**Matching a target electron affinity within a set of films that contain sulfur**

We want to find which of 8 films that contain sulfur has an electron affinity of 4.1 eV, within 0.1 eV. We calculate the electron affinity for one candidate at a time with HSEsol in VASP. Before these calculations, we relax the crystal structures with PBEsol. The following table shows the band gap of the candidates, which earlier calculations provide.

```
candidate           crystal structure                     film  band gap (eV)
MgZn2S3(11-20)                    R3m                    3.8 Å            4.4
Zn3SeS2(11-20)                    R3m                    7.7 Å            3.5
Ca6Pb4S5F10(11-20)                  –  10 Å, Pb at the surface            3.1
Hg2SeS(11-20)                    P3m1                    8.5 Å            1.6
Sc2BiSBrO3(101)                     –    7 Å, S at the surface            3.9
Zn2SeS(11-20)                     R3m                    5.8 Å            3.0
ZnHgS2(11-20)                       –    8 Å, S at the surface            2.3
ZnHgSeS(11-20)                   P3m1                    8.0 Å            2.1
```

Among films that contain sulfur, a larger band gap mostly goes with a smaller electron affinity, according to earlier results. This guides which candidate I pick next. We start with Hg2SeS(11-20), whose electron affinity comes out at 4.6 eV. This is above the target, so we pick a crystal with a larger band gap next: ZnHgS2(11-20), with a band gap of 2.3 eV. It gives 4.2 eV. This ends the search: ZnHgS2(11-20) gives 4.2 eV, close enough to the target, after two runs.